We look for the biaxial strain in the (010) plane that brings the strain normal to the plane of Al2GaInO6 (Cm) to 1.03 %, with a tolerance of 0.09 %. The calculations use LDA as implemented in SIESTA. The choice is restricted to the settings -1.5, -0.75, +0.75 and +1.5 %, since runs are possible at these values only.

Our first run is at -0.75 % and gives 0.47 %. It is well established that a crystal that is stretched in a plane usually gets thinner across it. With the current value too low, the sensible next choice is -1.5 %, and it yields 0.97 %. This meets the tolerance, and the search ends here, having taken two runs in total.